# Selecting from crystals of two elements by their densities of states at the Fermi level

The aim of this search is to find which of 8 crystals of two elements has a density of states at the Fermi level of 1.5 states/eV per atom, within 0.1 states/eV per atom. The density of states at the Fermi level is calculated with PBE in PySCF for one candidate at a time. Before these calculations, the structures were relaxed with a different method, PBEsol.

Each candidate's mean atomic mass is known from the outset and is listed below.

| candidate | structure | mean atomic mass (u) |
|---|---|---|
| GdCu5 | P6/mmm | 79.2 |
| TaSi2 | I4/mmm | 79.0 |
| FeNi | CsCl type | 57.3 |
| ScNi | CsCl type | 51.8 |
| MnNi | CsCl type | 56.8 |
| NiRu | CsCl type | 79.9 |
| GeSn | wurtzite | 95.7 |
| CrNi | CsCl type | 55.3 |

The choice was guided by a trend seen in earlier results for crystals of two elements, namely that a higher mean atomic mass mostly comes with a lower density of states at the Fermi level.

The first candidate is TaSi2, and its density of states at the Fermi level comes out as 0.3 states/eV per atom.

Since the result lies below the target, the next candidate should have a lower mean atomic mass. This is CrNi, with 55.3 u, and its calculation gives 2.5 states/eV per atom.

The value exceeds the target, and the search therefore moves to a higher mean atomic mass. For FeNi, with a mean atomic mass of 57.3 u, the result is 1.4 states/eV per atom.

With this result the search is complete: this crystal is the one that was looked for, and it took three runs to find it.